# Matching the mean nearest-neighbour distance of Si2GeN4 (Pm) to a goal through the biaxial strain in the (001) plane

Using GFN1-xTB in tblite, we look for the biaxial strain in the (001) plane that brings the mean nearest-neighbour distance of Si2GeN4 (Pm) to 1.7820 Å, with a tolerance of 0.0006 Å. The available settings are limited to -0.8, 0, +0.8 and +1.6 %.

At 0 %, the first calculation yields 1.7837 Å.

Our current value is too high, and stretching a crystal usually moves its atoms apart. The search therefore moves to -0.8 %, which gives 1.7809 Å.

Between the neighbouring settings -0.8 % and 0 %, the results bracket the target of 1.7820 Å, but neither lies within the tolerance. So no available setting works here. The nearest is -0.8 %, giving 1.7809 Å, and a straight line between the two results suggests the target would be met at about -0.49 %.